This workflow searches for the pressure that brings the density of TaNbC2 (P-6m2) to 9.53 g/cm³ (tolerance 0.03 g/cm³). Each run is an r2SCAN calculation in VASP 6.6.1. No intermediate settings are available, as runs are limited to 0, 5, 10 and 20 GPa.

A first calculation at 0 GPa returns 9.35 g/cm³. Because pressure raises the density and the current value is too low, the workflow selects 10 GPa as the next setting. It returns 9.70 g/cm³. The last two runs, joined by a straight line, point to about 5.1 GPa. Running at the nearest available setting, 5 GPa, gives 9.53 g/cm³. With this value inside the tolerance, the workflow finishes.

All runs from this workflow are summarised in the following table, in order of execution.

```
pressure (GPa)  density (g/cm³)
0                          9.35
10                         9.70
5                          9.53
```